### Finding the pressure that gives Ti4Co7Ge6 (Im-3m) a chosen lattice parameter a

Calculations in UPET 0.3.1 with PET-OMat-S are used here. They should find the pressure at which Ti4Co7Ge6 (Im-3m) reaches a lattice parameter a of 7.5754 Å, within 0.0040 Å. The choice of settings is fixed. Calculations can be done at 0, 1.5, 3, 4.5 and 6 GPa, and at no other values.

The search begins at 0 GPa, with a result of 7.6584 Å. Here the result is too high. It is known that pressure usually shortens the lattice parameters. Following this, we try 1.5 GPa. It yields 7.6363 Å. Next comes a linear estimate. The last two runs point to about 5.6 GPa. At 6 GPa, the closest setting, the result is 7.5760 Å. It meets the tolerance. In total the search took three runs.